Screening crystals that contain chlorine for a chosen value of the band gap

This section seeks, among 16 crystals that contain chlorine, one whose band gap is 2.49 eV within 0.20 eV. Each candidate is calculated in turn with PBEsol in Quantum ESPRESSO. From earlier calculations, the formation energy is available for every candidate. These values appear in the table that follows.

```
candidate         structure  formation energy (eV/atom)
Li4NCl                 R-3m                      -0.928
Y2CuAgCl8               P-4                      -1.653
CaH2CClO3              C2/m                      -1.755
Ca2CuCl2O2           I4/mmm                      -2.142
Ga2Sb2P3Cl3            Pmm2                      -0.201
BaCl2                 P-62m                      -2.637
Ba10Br4N5Cl            R-3m                      -1.360
Cs2ScCuCl6            P-3m1                      -1.855
Cs6ZnCdCl10           I-42m                      -1.790
CsCl              rock salt                      -2.029
Cs3As2Cl9             P-3m1                      -1.403
CsRbPdCl6             F-43m                      -1.272
Zn4Cd2Hg2P4Br3Cl       Fmm2                      -0.386
Bi4PClO4               C2/m                      -0.944
Na2CdCl4               Pbam                      -1.547
Cd2AsCl                P3m1                      -0.329
```

Earlier results for crystals that contain chlorine show that those with a higher formation energy mostly have a smaller band gap. This guides the choice among the candidates. The first candidate is Ba10Br4N5Cl, with a band gap of 0.97 eV. Since the value is too low, a crystal with a lower formation energy is chosen next. This is CsCl, with -2.029 eV/atom, and it gives 4.89 eV. Drawing a straight line through the last two results places the target near a formation energy of -1.619 eV/atom. The closest remaining candidate is Y2CuAgCl8, with -1.653 eV/atom, which yields 2.92 eV. Linear estimation from the last two results gives a formation energy of about -1.571 eV/atom. Of the remaining crystals, Na2CdCl4, at -1.547 eV/atom, lies nearest, and it yields 3.62 eV. Moving away from the target, the result for Na2CdCl4 runs against the rule of thumb, and formation energy evidently is not all that counts. The search goes on. Next comes Cs3As2Cl9, chosen for its higher formation energy of -1.403 eV/atom because the last result was too high, and it yields 2.40 eV. With this result inside the tolerance, the search among crystals ends after five runs.